Among 14 crystals that contain cobalt, one with a Young's modulus of 164.48 GPa, within 3.00 GPa, is sought. Candidates are calculated one at a time with EAM in LAMMPS.

The following values of volume per atom for the candidates come from earlier calculations.

| candidate | structure | volume per atom (Å³) |
|---|---|---|
| CoCuAu2Pd2 | Pm | 14.56 |
| FeCo7 | Cmm2 | 11.15 |
| Al2Co2Cu | R-3m | 13.26 |
| Al3Co | R-3m | 14.07 |
| CoCuAg2 | C2/m | 14.60 |
| Co3Pd2 | C2/m | 12.82 |
| FeCoPd2 | Cmmm | 13.23 |
| Co2AgPd | P2/m | 13.72 |
| Co3Ni3Pt2 | Pm | 11.96 |
| AlFeCo2 | Heusler | 12.15 |
| Al2Co5Pt | R-3m | 12.28 |
| FeCo2Ni | I4/mmm | 11.19 |
| CoCuAg2 | P4mm | 14.54 |
| Co2NiPt | P4/mmm | 11.72 |

Earlier results for crystals that contain cobalt link volume per atom and Young's modulus: where the volume per atom is larger, the Young's modulus is mostly lower. This rule guides the search.

1. The first calculation, for Co3Pd2, gives 154.15 GPa.
2. The result is too low. Next is Al2Co5Pt, whose volume per atom is smaller at 12.28 Å³, and it gives 146.60 GPa.
3. Al2Co5Pt goes the wrong way, which shows that volume per atom is not all that matters. The search continues from here. Since the value is too low, Co2NiPt follows, with its smaller volume per atom of 11.72 Å³. The result is 158.86 GPa.
4. A linear estimate puts the target near a volume per atom of 11.46 Å³, so FeCo2Ni, the nearest remaining at 11.19 Å³, comes next. The result is 151.08 GPa.
5. Contrary to the rule of thumb, FeCo2Ni lands further from the target. Volume per atom alone does not decide the outcome, and the search continues. Since the value is too low, FeCo7 follows, with its smaller volume per atom of 11.15 Å³. The result is 162.66 GPa.

Its result matches the target of 164.48 GPa within the tolerance, and the search stops after five runs.